We search 12 crystals that contain fluorine for a volume per atom of 12.1 Å³, within 0.2 Å³, running PBE+U in VASP 6.6.1 on a single candidate at each step.

The following table gives the mean atomic mass of the candidates, known before the search.

| candidate | structure | mean atomic mass (u) |
|---|---|---|
| LiTiMnF6 | P321 | 24.9 |
| RbKCoF4 | C2/m | 37.1 |
| SrV2F10 | C2 | 29.2 |
| Cr4OF11 | C2 | 27.1 |
| CsMnAlF6 | Imma | 36.5 |
| Cs2MnTlF6 | R-3m | 63.9 |
| Sr2CoO3F | P4/nmm | 43.0 |
| ZnCdFeF6 | Cc | 38.6 |
| LiNi3F7 | C2/c | 28.7 |
| RbV3O6F | R-3 | 32.1 |
| CsMgVF6 | Imma | 35.8 |
| CrNiCu2F7 | Imma | 33.7 |

The choice follows a trend in earlier results for crystals that contain fluorine: where the mean atomic mass is higher, the volume per atom is mostly larger as well.

For the first candidate, Cs2MnTlF6, the calculation yields a volume per atom of 24.0 Å³.

Too high, so we turn to SrV2F10, whose mean atomic mass of 29.2 u is lower. It gives 17.7 Å³.

The result lies above the target. We move to a lower mean atomic mass and take LiTiMnF6 (24.9 u), which yields 12.0 Å³.

This crystal matches the target of 12.1 Å³, so no further candidate is needed.